Al2SbP (R3m): adjusting biaxial strain in the (0001) plane to reach a given density

Target: a density of 3.420 g/cm³ for Al2SbP (R3m), to within 0.008 g/cm³, by varying the biaxial strain in the (0001) plane. Calculations were done with PBE in CP2K. The settings open to us are limited to -1.6, -0.8, 0, +0.8 and +1.6 %.

The run at -1.6 % comes out at 3.463 g/cm³.

At this stage the value is too high. Given that stretching a crystal usually lowers its density, the next setting is -0.8 %, at 3.421 g/cm³. So -0.8 % is the answer, with 3.421 g/cm³, found in two runs.